## Identifying a crystal among crystals that contain nitrogen with a required minimum direct gap

Among 14 crystals that contain nitrogen, a crystal with a minimum direct gap of 0.633 eV, within 0.100 eV, is sought. The candidates are calculated individually with LDA in VASP 6.6.1. The table below gives the known mean atomic mass for every candidate.

\begin{tabular}{lrr}
\hline
candidate & structure & mean atomic mass (u) \\
\hline
SiGeN2O & Cc & 28.95 \\
Li2TaSbN4 & C2/m & 46.58 \\
Si3Ge3N8 & P-6 & 29.59 \\
YAl3N4 & Pm-3m & 28.23 \\
GaAlN2 & P-4m2 & 31.18 \\
Sc2Ga2InN5 & R-3m & 41.42 \\
Ga4InN5 & R3m & 46.37 \\
Sc2GaN3 & I4/mmm & 33.61 \\
Zn4Si3GeN8 & P-4 & 33.15 \\
YAlGaN3 & P3m1 & 37.94 \\
AlGaIn6N8 & P3m1 & 56.11 \\
Sc3Ga2N5 & C2/m & 34.43 \\
GaInN2 & R-3m & 53.14 \\
MgHfN2 & P3m1 & 57.70 \\
\hline
\end{tabular}

The selection is guided by a trend seen in earlier results for crystals that contain nitrogen: those with a higher mean atomic mass tend to have a smaller minimum direct gap.

Si3Ge3N8 is calculated first. Its minimum direct gap is 3.357 eV. Being too high, the last result points to a higher mean atomic mass. AlGaIn6N8, with 56.11 u, is calculated next and gives 0.451 eV. Drawing a straight line through the last two points gives a mean atomic mass of approximately 54.45 u. Among the candidates not yet calculated, GaInN2 (53.14 u) is nearest, and it gives 0.638 eV. The result for GaInN2, 0.638 eV, is within tolerance, completing the search after three runs.